Finding the number of layers that gives GeSe (Pnma) a desired electron affinity

The question addressed here is at which number of layers the electron affinity of GeSe (Pnma) reaches 3.142 eV, within 0.020 eV, and it is answered by HSE06@PBE calculations in GPAW. The geometries were not relaxed anew here, but taken from an earlier relaxation with rev-vdW-DF2. Calculations are available only at 1, 2, 3 and 4 layers, so the answer can be given only in terms of these settings.

Starting at 2 layers, the first run returns 3.297 eV. This value is above the target, and to find out which way to proceed a second run is made at 1 layer, which gives 3.140 eV. With this value inside the tolerance, the search is complete, having taken two runs in total.